We search 12 crystals of four elements for a crystal with a Young's modulus of 136.2 GPa, accepting deviations up to 10.0 GPa. Each candidate is calculated separately with PBEsol in VASP 6.6.1.

The following table lists the formation energy of each candidate, as known from earlier calculations.

```
candidate	formation energy (eV/atom)
Sr2HfSnO6 (P4/m)	-2.928
CsSnICl2 (P4/mmm)	-1.338
Zn2AlAgTe4 (I-42m)	-0.344
Si2GeSnO8 (P-1)	-2.230
BaSrHgAs2 (P3m1)	-0.797
HfNbV2N4 (P3m1)	-1.373
K2SrSb2O7 (I4/mmm)	-1.924
RbHf2GaO6 (P4/mmm)	-2.726
Sc2GaCu3O6 (C2/m)	-2.066
Li2TaPO6 (R3)	-2.442
SnPbTeSe (R3m)	-0.405
Zn3SnSe2S2 (Cmm2)	-0.530
```

Earlier results for crystals of four elements show that those with a higher formation energy mostly have a lower Young's modulus, and this guides the choice of the next candidate. The search starts with Sr2HfSnO6, whose Young's modulus is calculated to be 241.1 GPa. Because the last result is too high, we move to Si2GeSnO8, whose formation energy of -2.230 eV/atom is higher. The calculation yields 367.7 GPa. Contrary to the guiding rule, Si2GeSnO8 moved the result away from the target, indicating that more than the formation energy is involved. We continue with the remaining candidates. To bring the value down toward the target, a crystal with a higher formation energy is chosen next: BaSrHgAs2, at -0.797 eV/atom, which gives 47.7 GPa. By a straight line through the last two results, the target lies near a formation energy of -1.193 eV/atom. CsSnICl2 comes closest among the rest (-1.338 eV/atom) and gives 25.0 GPa. The result for CsSnICl2 moved away from the target, contrary to the rule of thumb, so the formation energy is evidently not the only factor. The search continues nonetheless. Because the last result is too low, we move to Sc2GaCu3O6, whose formation energy of -2.066 eV/atom is lower. The calculation yields 130.2 GPa. This crystal thus meets the target within the tolerance, which concludes the search after five runs.